## Finding the share of S replaced by Se at which CdS (zinc blende) reaches a given density

The task is to determine at which share of S replaced by Se the density of CdS (zinc blende) comes to 5.23 g/cm³ within 0.04 g/cm³. Each run is a revPBE calculation in GPAW. We are restricted to the settings 0, 25, 50, 75 and 100 %, and no other runs can be performed.

Starting at 25 %, we find 4.71 g/cm³. Because the value is too low and one point fixes no direction, we take a second point at 50 %, where we find 4.89 g/cm³. If the last two results are joined by a straight line, the target falls at about 97 %. We calculate at 100 %, the available setting nearest to it, and get 5.22 g/cm³. That is close enough to 5.23 g/cm³ to meet the tolerance, and the search is therefore finished.